To find a crystal with an isotopically pure lattice thermal conductivity at 300 K of 79 W/(m K), within 10 W/(m K), among 14 crystals that contain carbon, the candidates are calculated successively with PBEsol in VASP 6.6.1. The table below lists the transverse speed of sound of each candidate, taken from earlier calculations.

| candidate | transverse speed of sound (km/s) |
|---|---|
| CO2 (P4_12_12) | 6.5 |
| MgCdC2O6 (R-3) | 3.5 |
| Si7GeC8 (F-43m) | 7.1 |
| GePbC2 (P-4m2) | 3.3 |
| Si3C5 (P-43m) | 8.2 |
| Si7PbC8 (F-43m) | 5.8 |
| TiSnC2 (P-4m2) | 3.1 |
| GeSiC2 (P-4m2) | 6.0 |
| Si7SnC8 (F-43m) | 6.5 |
| CaMgC2O6 (R-3) | 4.0 |
| Si4GeC3 (P-43m) | 5.4 |
| CsAlC2O6 (R-3) | 3.0 |
| MgCN2 (R-3m) | 3.2 |
| CaCdC2O6 (R-3) | 2.9 |

In earlier results for crystals that contain carbon, the transverse speed of sound and the isotopically pure lattice thermal conductivity at 300 K mostly rise together, those with a higher transverse speed of sound having a higher isotopically pure lattice thermal conductivity at 300 K. This serves as a guide to the choice.

CsAlC2O6 is calculated first and gives 3 W/(m K). This result is too low, so a crystal with a higher transverse speed of sound is taken next: CaMgC2O6, with a transverse speed of sound of 4.0 km/s. It gives 7 W/(m K). The result lies below the target. A candidate with a higher transverse speed of sound is therefore selected, namely Si7PbC8, at 5.8 km/s, and its calculation yields 127 W/(m K). The last two results, joined by a straight line, point to a transverse speed of sound of about 5.1 km/s. This is best matched among the remaining candidates by Si4GeC3 (5.4 km/s), for which the value is 81 W/(m K). With this value, the crystal meets the target of 79 W/(m K) and the search is complete after four runs.